## Finding the strain along [010] under uniaxial stress that gives AlGa3AsP3 (Cm) a chosen volume per atom

At which strain along [010] under uniaxial stress does the volume per atom of AlGa3AsP3 (Cm) come to 21.302 Å³, within 0.030 Å³? The following runs with MACE-MPA-0 in MACE settle this. The workflow can run calculations only at -3, -1.5, 0, +1.5 and +3 %.

At 0 %, the first calculation gives 21.520 Å³. The next run uses −1.5 %. It was chosen because the value so far is too high and because stretching a crystal usually gives it more volume. The result is 21.367 Å³. That step helped but did not reach the target. A run further on, at −3 %, gives 21.207 Å³. At this point the search has run out of settings to try. The results for −3 % and −1.5 %, which sit next to each other, lie on either side of 21.302 Å³, but both fall outside the tolerance. We report −1.5 % as the closest, with 21.367 Å³, and note that linear interpolation would place the target near −2.1 %.